The aim is a volume per atom of 11.60 Å³ for Nb3RuCN2 (I4mm), within 0.01 Å³. The pressure required is searched for with r2SCAN in GPAW. No settings other than 0, 2, 4 and 6 GPa were considered in the runs.

At 6 GPa, the first run yields 11.52 Å³. It is known that pressure lowers the volume per atom. As the current value is too low, 4 GPa is run next and gives 11.60 Å³. The target of 11.60 Å³ is met within the tolerance, and the search is stopped.